The search described below seeks the biaxial strain in the (001) plane at which ZrHfTi2Si4 (Pm) has a volume per atom of 16.77 Å³, within 0.02 Å³, with every run done with SevenNet-0 in SevenNet. Runs are available at 0, +1.2, +2.4 and +3.6 % and at no other settings, which means the setting in question can only be one of these.

Starting at +2.4 %, the calculation gives 16.61 Å³. It is known that stretching a crystal usually gives it more volume. With the current value too low, this pointed the search toward +3.6 %, and the run there gave 16.77 Å³. This lies within the tolerance, so the search ends here after two runs.